For ZrTiPb2O6 (P4mm), the goal is a minimum direct gap of 3.720 eV within 0.010 eV, and the strain along [110] under uniaxial stress that gives it is sought through GLLB-SC calculations in GPAW 26.7.0. Before these calculations, all structures were relaxed with PBEsol. Runs are possible at -3, -2, -1 and 0 % only, so the answer has to be one of these settings.

Starting at 0 %, the calculation gives 3.592 eV.

A value below the target came from the very first run, which used an extreme setting. Only the settings on the opposite side are left, and −2 % is tried next, giving 3.716 eV.

This is within the tolerance, and the search ends after two runs.